For Si4Ge3C (Amm2), the strain along [010] under uniaxial stress is varied until the uniaxial stress equals −1.1 GPa within 0.1 GPa. All runs use MACE-MPA-0 in MACE 0.3.16. The available settings are limited to -1, -0.5, +0.5 and +1 %.

The search begins at +1 %, which gives 1.1 GPa. So far the result is too high. It is known that more stretching needs more tensile stress. The next setting was therefore −0.5 %, which gave −0.5 GPa. A straight line through the last two runs reaches the target at about −1.06 %. The nearest available setting, −1 %, gives −1.1 GPa. This is close enough to the target. The search was completed in three runs.